This search looks for a crystal among 16 crystals that contain zinc whose mean nearest-neighbour distance comes to 2.02 Å, to within 0.03 Å. Each is calculated in turn with PBE+D3(BJ) in SIESTA. Available beforehand: mean atomic mass for every candidate.

| candidate | mean atomic mass (u) |
|---|---|
| CaZnSi2O6 (C2/c) | 26 |
| ZnCdP2S6 (C2) | 43 |
| MgZnCdO3 (Cmc2_1) | 42 |
| Zn3AlGaN4 (Cc) | 39 |
| ZnCl2 (R-3m) | 45 |
| MgZn6CdS8 (P-42m) | 49 |
| ZnHgTeSe (Pmm2) | 118 |
| CdZnS2 (P-4m2) | 60 |
| Mg2ZnO3 (P-3m1) | 27 |
| MgZn2HgSe4 (Pmm2) | 84 |
| ZnSnP2 (I-42d) | 62 |
| Zn6Te4SeS (C222) | 84 |
| ZnAl2SnO6 (P-3m1) | 33 |
| ZnSiN2 (Pna2_1) | 30 |
| Mg2Zn2Te3Se (Pm) | 80 |
| ZnHgSeS (P3m1) | 94 |

For crystals that contain zinc, a higher mean atomic mass has mostly gone with a larger mean nearest-neighbour distance in earlier results. That trend steers the selection.

Run 1, Zn3AlGaN4: 1.90 Å. Result too low. Next candidate MgZn6CdS8, mean atomic mass 49 u, higher than before. Result 2.37 Å. From a linear estimate, the target lies at a mean atomic mass of about 42 u. MgZnCdO3 has 42 u and yields 2.03 Å. Match found after three runs: this is the crystal that was sought.